Electron affinity of MgO (rock salt) as a function of thickness of a film with (110) faces

The aim is to find the thickness of a film with (110) faces for which MgO (rock salt) has an electron affinity of 2.60 eV, to within 0.01 eV. Calculations with PBE, carried out in the unnamed plane-wave code, serve this purpose. Results can be obtained at 6, 10.4, 14.9 and 19.3 Å, and at no other settings.

The search begins at 14.9 Å, where the result is 2.53 eV. The result lies below the target. Since one run alone does not show which way to go, a further calculation follows at 19.3 Å. It yields 2.52 eV.

The previous step moved away from the target, so the search turns to 6 Å, on the opposite side. This yields 2.77 eV. The target lies between the results at 6 Å and 14.9 Å. The next run is therefore made at 10.4 Å, between these two settings, and gives 2.60 eV. The target is thereby reached within the tolerance, and the search closes after four runs.

For reference, the runs are tabulated below in the order of their execution.

```
thickness (Å)  electron affinity (eV)
14.9                             2.53
19.3                             2.52
6                                2.77
10.4                             2.60
```